# Si2N2O (Cmc2_1): finding the strain along [010] under uniaxial stress that gives a chosen isotopically pure lattice thermal conductivity at 300 K

Using PBEsol in VASP, I searched for the strain along [010] under uniaxial stress that brings the isotopically pure lattice thermal conductivity at 300 K of Si2N2O (Cmc2_1) to 75.83 W/(m K), within 0.10 W/(m K). The settings are limited to 0, +1, +2 and +3 %, so any run has to use one of them.

I began with a run at 0 % and got 77.80 W/(m K).

Starting from the extreme setting gave a result above the target, so there was only one direction left to go. I moved to +1 %, and the result was 76.73 W/(m K).

A linear estimate from the last two runs points to about +1.8 %. I used +2 %, the closest available setting, and it gave 75.90 W/(m K).

Since this lies within the tolerance, no further runs were needed. The search took three runs in total.